A search was made for the pressure that brought the lattice parameter b of Al2GaAs3 (Imm2) to 11.783 Å, within 0.020 Å, using calculations with GFN1-xTB in tblite 0.8.0. Only the settings 0, 1.5, 3, 4.5 and 6 GPa were accessible to the calculations.

The first run, at 0 GPa, gave 11.962 Å. The current value was too high, and because pressure usually shortens the lattice parameters, the search turned to the side this implied. At 1.5 GPa the result was 11.874 Å. The last two results, joined by a straight line, pointed to roughly 3.1 GPa. Since 3 GPa was the nearest available setting, the run was made there, giving 11.795 Å. This met the target of 11.783 Å within the tolerance, and no further runs were made.

The runs were made in the order shown in the table below.

| pressure (GPa) | b (Å) |
|---|---|
| 0 | 11.962 |
| 1.5 | 11.874 |
| 3 | 11.795 |